The goal is a minimum direct gap of 1.614 eV for MoS2 (R3m), within 0.020 eV, by adjusting the number of layers. The runs below were done with PBEsol in FLEUR MaX-R8.1. For the structures themselves, a relaxation with PBE+D3(BJ) was done first, and these calculations start from it. Runs can be set up at 1, 2, 3 and 5 layers, but not at any setting other than these.

A first run at 5 layers comes out at 1.451 eV.

The first run used a setting at one end of the range, and its value came out too low. That leaves only the settings on one side, so the next run uses 3 layers. It gives 1.617 eV. That counts as a match for the target, and the search is finished after two runs.